The search covers 9 crystals of the CsCl type for an elastic constant C11 of 164.2 GPa ± 9.0 GPa. Each candidate is calculated separately with SevenNet-0 in SevenNet 0.13.0. For each candidate, the formation energy is available from earlier calculations. The values are as follows.

\begin{tabular}{lr}
\hline
candidate & formation energy (eV/atom) \\
\hline
CuPd & -0.132 \\
LiAg & -0.221 \\
AlFe & -0.370 \\
TaMo & -0.299 \\
AlNi & -0.670 \\
CdAg & -0.049 \\
MnNi & -0.066 \\
NaAg & -0.005 \\
LiMg & -0.053 \\
\hline
\end{tabular}

Earlier results for crystals of the CsCl type show that those with a higher formation energy mostly have a lower elastic constant C11. This guides the choice of the next candidate.

The first candidate is CdAg, with an elastic constant C11 of 59.0 GPa.

The result is below target. Next is TaMo, with a lower formation energy of -0.299 eV/atom, giving 299.3 GPa.

A straight line through the last two results puts the target at a formation energy of about -0.158 eV/atom. Closest among those left is CuPd (-0.132 eV/atom), which gives 156.9 GPa.

The target is met within the tolerance, and this crystal ends the search.